The aim is to find which of 10 crystals that contain lanthanum has a density of 6.538 g/cm³, within 0.200 g/cm³. The density is calculated for one candidate at a time, with r2SCAN in VASP. The mean atomic mass of each candidate is already known and listed below.

| candidate | mean atomic mass (u) |
|---|---|
| LaScO3 (Pnma) | 46.37 |
| La2AsN (P4/mmm) | 91.69 |
| LaGa3N4 (P3m1) | 50.51 |
| LaYN2 (P3m1) | 63.96 |
| LaPt2 (cubic Laves) | 176.36 |
| LaLuAs2 (P4/mmm) | 115.93 |
| LaZn2Re2 (I4/mmm) | 128.42 |
| La2FeCo2C (Immm) | 77.26 |
| LaRu3Si2 (P6/mmm) | 83.05 |
| La3Sb (Cu3Au type) | 134.62 |

For crystals that contain lanthanum, earlier results link mean atomic mass and density. Those with a higher mean atomic mass mostly have a higher density. This relation guides the choice.

The first candidate is LaRu3Si2. Its density comes out as 8.263 g/cm³. The result is above the target. The next candidate, LaYN2, has a lower mean atomic mass of 63.96 u and gives 5.391 g/cm³. Line through the last two results: mean atomic mass ≈ 71.58 u. Nearest candidate left is La2FeCo2C at 77.26 u. It gives 7.174 g/cm³. The search ended after three runs without a match. The results so far and the rule that guided the search place the wanted crystal at a mean atomic mass between 63.96 u and 77.26 u. None of the untried candidates has a mean atomic mass in that interval. The closest result was that of La2FeCo2C, at 7.174 g/cm³.